## Selecting by minimum direct gap from a set of crystals of space group Imm2 that contain nitrogen

Which of 11 crystals of space group Imm2 that contain nitrogen has a minimum direct gap of 0.627 eV, within 0.050 eV? The minimum direct gap is calculated with r2SCAN in VASP 6.6.1, one candidate at a time.

For each candidate, the formation energy is available from earlier calculations, as listed here.

\begin{tabular}{lr}
\hline
candidate & formation energy (eV/atom) \\
\hline
YScAlN3 & -1.68 \\
Al3AsPN & -0.73 \\
YScGaN3 & -1.35 \\
YScInN3 & -1.35 \\
Ga2B3AsN4 & -0.35 \\
In2B3N5 & -0.35 \\
YScBN3 & -0.98 \\
Al4GaP4N & -0.70 \\
Ga3P2N & -0.43 \\
Al2GaP2N & -0.63 \\
Ga3PN2 & -0.45 \\
\hline
\end{tabular}

We can be guided by a trend seen before in crystals of space group Imm2 that contain nitrogen: those with a higher formation energy mostly have a smaller minimum direct gap.

The first candidate is YScBN3, and its minimum direct gap comes out as 1.149 eV. Too high. We therefore choose Ga3PN2, whose formation energy is higher (-0.45 eV/atom), and find 0.594 eV. That matches the target of 0.627 eV, and the search is complete.